To find which of 14 crystals that contain tellurium reaches an effective electron mass of 0.365 mₑ (within 0.020 mₑ), I ran PBE in FLEUR MaX-R8.1 on one candidate after another. All geometries had been relaxed with PBEsol before I ran these calculations. Earlier calculations give the band gap of each candidate, listed in the table below.

```
candidate          band gap (eV)
BaLiTeF (P4/nmm)            2.65
CaZnTe2 (R-3m)              0.38
NaPTeSe (R3m)               0.69
LiSbTe2 (R-3m)              0.72
SnTeO4 (Cmmm)               0.63
BaTe2 (I4/mcm)              0.34
La2TeO2 (I4/mmm)            2.08
LaMg2Te3F (P-6m2)           1.44
K2TeCl6 (Fm-3m)             2.45
SnPb4Te5 (I4/mmm)           0.45
MgCdHgTe3 (P3m1)            0.38
LiInTe2 (I4/mcm)            0.40
KAgTe (P4/nmm)              0.83
PbTe (rock salt)            0.72
```

Earlier results for crystals that contain tellurium suggest that the effective electron mass is mostly larger when the band gap is larger. That guided my choice. I started with MgCdHgTe3, which gives 0.042 mₑ. The value is too low, so La2TeO2 is tried next for its larger band gap of 2.08 eV. It gives 0.604 mₑ. The straight line through the last two points hits the target around a band gap of 1.36 eV. LaMg2Te3F is closest among the rest, with 1.44 eV, and gives 0.384 mₑ. That matches 0.365 mₑ, so this is the crystal I was after, found in three runs.